The task is to find, among 9 crystals of the WC type, a crystal whose formation energy lies within 0.0400 eV/atom of 0.3221 eV/atom. Candidates are calculated one after the other with PBEsol in SIESTA.

The table below collects the mean nearest-neighbour distance of the candidates, as found in earlier calculations.

| candidate | mean nearest-neighbour distance (Å) |
|---|---|
| CrP | 2.30 |
| FePt | 2.66 |
| ZnPb | 3.00 |
| CoCu | 2.46 |
| SiSb | 3.13 |
| CoAg | 2.67 |
| NiPt | 2.61 |
| MgPb | 3.25 |
| NbP | 2.53 |

Among crystals of the WC type, a larger mean nearest-neighbour distance has mostly gone with a higher formation energy in earlier results, and the search uses this as a guide.

The search starts with CrP, which gives a formation energy of -0.5764 eV/atom. The result lies below the target. The next candidate therefore has a larger mean nearest-neighbour distance: ZnPb, at 3.00 Å, which gives 0.3231 eV/atom. The crystal therefore meets the condition, and no further candidates need to be checked.